A search over the biaxial strain in the (11-20) plane for a target in-plane stress in CrTe (NiAs type)

The question here is at which biaxial strain in the (11-20) plane the in-plane stress of CrTe (NiAs type) reaches −2.1 GPa, within 0.2 GPa. Calculations with PBEsol in GPAW answer it. Since the calculations can only be done at -2.4, -1.2, +1.2 and +2.4 %, the question really comes down to which of these settings gets closest.

A first run at +2.4 % gives 1.7 GPa. The current result is too high, and more stretching needs more tensile stress. Putting those two together, the next setting to try was −1.2 %. It gave −0.8 GPa. Drawing a straight line through the last two results puts the target at roughly −3.1 %. The closest setting I could use is −2.4 %, and it gives −2.1 GPa. That is close enough to −2.1 GPa, so no further runs were needed.